What share of Se replaced by Te brings the lattice parameter a of TiSe5 (Cmcm) to 3.635 Å? We accept anything within 0.002 Å and find it with rVV10 calculations in the unnamed plane-wave code. The list of possible settings is short: 0, 3.33, 5 and 10 %. Nothing outside that list can be run.

We begin at 3.33 %, which gives 3.639 Å. That is too high, and from one run we can't tell which way to go. So we try 5 % as well, which gives 3.648 Å. We moved away from the target there. So the next run is on the other side, at 0 %, and gives 3.628 Å. The settings 0 % and 3.33 % are next to each other, and the target of 3.635 Å falls between their results. Neither is close enough. The better of the two is 3.33 %, giving 3.639 Å. If we join the two results with a straight line, it reaches the target at about 2.1 %.